Among 11 crystals that contain lead, we looked for one with a formation energy of −1.72 eV/atom, within 0.08 eV/atom. The formation energy was calculated with PBE in GPAW, candidate by candidate. We already had the mean atomic mass of all candidates. Here it is.

| candidate | structure | mean atomic mass (u) |
|---|---|---|
| BaPbAsI | Pmm2 | 136.6 |
| GePb3C2 | C222_1 | 119.7 |
| AuPdPb8 | C222 | 196.1 |
| MgPbSe2 | R-3m | 97.4 |
| NbFePb2O6 | Amm2 | 65.9 |
| Cs2SnPbBr6 | P4/mmm | 107.1 |
| Na2In3SnPb2 | Pmmm | 115.4 |
| Mg4SnPbO8 | F-43m | 39.4 |
| ZrAl2Pb | Pmm2 | 88.1 |
| SnPb3F10 | Pmmm | 66.4 |
| SiPb3Se | P3m1 | 145.7 |

We relied on a trend seen in crystals that contain lead. Where the mean atomic mass was higher, the formation energy was mostly higher too. The next candidate was picked on that basis.

AuPdPb8 was calculated first. The formation energy was −0.09 eV/atom.

The result was above the target. We chose GePb3C2, whose mean atomic mass was lower at 119.7 u. It gave 1.12 eV/atom.

This time the rule of thumb failed. GePb3C2 was further from the target. So mean atomic mass was not all that counted, and we continued. To bring the value down, the search moves to a lower mean atomic mass and takes Mg4SnPbO8 (39.4 u), which gives −2.07 eV/atom.

We drew a straight line through the last two results. It reached the target at a mean atomic mass of about 48.2 u. The closest remaining candidate was NbFePb2O6 (65.9 u). It gave −1.69 eV/atom.

NbFePb2O6 gave −1.69 eV/atom. That met the target of −1.72 eV/atom, after four runs.